The biaxial strain in the (110) plane at which Ca2MgGe2Pb (P-4m2) reaches a target mean nearest-neighbour distance

The aim here is to find the biaxial strain in the (110) plane that gives Ca2MgGe2Pb (P-4m2) a mean nearest-neighbour distance of 3.071 Å within 0.004 Å. All calculations were done with PBE in the unnamed plane-wave code. Only -2.4, -1.2, 0, +1.2 and +2.4 % can be used as settings.

A first run at 0 % results in 3.035 Å.

I found the value to be too low. As stretching a crystal usually moves its atoms apart, the next setting to try was +1.2 %, and it gave 3.054 Å.

A straight line through the last two runs reaches the target at about +2.3 %. The nearest available setting is +2.4 %, which gives 3.073 Å.

That is close enough to the target of 3.071 Å, and no further runs were needed.